## Required biaxial strain in the (010) plane for a given volume per atom of Si2GeC (Cm)

I need the biaxial strain in the (010) plane at which Si2GeC (Cm) has a volume per atom of 14.526 Å³, with a tolerance of 0.040 Å³. To find it I ran PBE calculations in CP2K 2026.2 at several settings. Runs are available only at -3.6, -2.4, -1.2 and 0 %.

My first setting was 0 %, which gives 15.219 Å³. Status: the value is too high. From physics, stretching a crystal usually gives it more volume. I therefore ran -1.2 % next, which returned 14.971 Å³. From the last two runs, a linear estimate points to about -3.4 %, so I chose -3.6 % as the nearest available setting. It gives 14.501 Å³. That meets the target within tolerance. I ended the search after three runs.